We look for the pressure that gives ZnS (zinc blende) a lattice parameter a of 5.36 Å, to within 0.01 Å, using Stillinger-Weber in LAMMPS 22 Jul 2025. The setup allows runs at 0, 2.5, 5, 7.5 and 10 GPa and at no other settings.

First run at 10 GPa: 5.28 Å.

So far the value is too low, and pressure usually shortens the lattice parameters. This points to 5 GPa as the next setting. It gives 5.33 Å.

Drawing a straight line through the last two points puts the target near 2.0 GPa. At 2.5 GPa, the nearest option, we obtain 5.36 Å.

That lies close enough to 5.36 Å, and the search ends after three runs.